**Adjusting pressure to obtain a given volume per atom for TiH2 (I4/mmm)**

This section determines the pressure at which TiH2 (I4/mmm) attains a volume per atom of 6.830 Å³, within 0.020 Å³, using PBEsol calculations carried out in VASP. Calculations are available at 0, 3, 6, 9 and 12 GPa and at no other settings.

The first run, at 0 GPa, gives 6.958 Å³.

It is known that pressure lowers the volume per atom. Given a value that is too high, the search turns to 3 GPa, where the result is 6.824 Å³.

Here the result agrees with the target of 6.830 Å³ to within the tolerance, and the search closes after two runs.